The question is which of 15 crystals of three elements has a formation energy of -2.127 eV/atom, within 0.070 eV/atom. I calculated the formation energy with SevenNet-0+D3(BJ) in SevenNet, one candidate at a time. For each candidate, the mean atomic mass is already available:

```json
[
  {"candidate": "Ca3SnO", "structure": "Pm-3m", "mean atomic mass (u)": 51.0},
  {"candidate": "MgZn2O3", "structure": "Cmc2_1", "mean atomic mass (u)": 33.8},
  {"candidate": "CaCdCl4", "structure": "C2/m", "mean atomic mass (u)": 49.0},
  {"candidate": "Sc4InN5", "structure": "Immm", "mean atomic mass (u)": 36.5},
  {"candidate": "LiInF4", "structure": "Pbcn", "mean atomic mass (u)": 33.0},
  {"candidate": "RbAgO", "structure": "I4/mmm", "mean atomic mass (u)": 69.8},
  {"candidate": "Mg6SiGe2", "structure": "Immm", "mean atomic mass (u)": 35.5},
  {"candidate": "Si2GeO6", "structure": "C222", "mean atomic mass (u)": 25.0},
  {"candidate": "Hf3TiSe8", "structure": "P1", "mean atomic mass (u)": 101.3},
  {"candidate": "Al5Ga3N8", "structure": "Pm", "mean atomic mass (u)": 28.5},
  {"candidate": "MgIn2O4", "structure": "spinel", "mean atomic mass (u)": 45.4},
  {"candidate": "Mo2TeSe3", "structure": "P-3m1", "mean atomic mass (u)": 92.7},
  {"candidate": "Ca2NF", "structure": "P-3m1", "mean atomic mass (u)": 28.3},
  {"candidate": "TaNbP2", "structure": "Imm2", "mean atomic mass (u)": 84.0},
  {"candidate": "Hf5SiN8", "structure": "F-43m", "mean atomic mass (u)": 73.8}
]
```

Among crystals of three elements, the earlier data show mean atomic mass and formation energy mostly rising together: a higher mean atomic mass usually means a higher formation energy. The choice of candidates follows that. I started with RbAgO, which gives -0.790 eV/atom. That's above the target. Next is Si2GeO6, whose mean atomic mass is lower at 25.0 u, and it gives -2.438 eV/atom. A straight-line fit to the last two points suggests a mean atomic mass of about 33.5 u. That makes MgZn2O3 (33.8 u) the best remaining pick, and it comes out at -1.902 eV/atom. From the last two results, a linear estimate gives a mean atomic mass of about 30.1 u. Of the remaining crystals, Al5Ga3N8 is nearest with 28.5 u. Its result is -1.202 eV/atom. Al5Ga3N8 went in the opposite direction to what the mean atomic mass suggested, so the mean atomic mass is only a rough guide. Since the result is above the target, I picked a crystal with a lower mean atomic mass, Ca2NF with 28.3 u, and got -2.118 eV/atom. This one meets the target of -2.127 eV/atom, so the search ends here after five runs.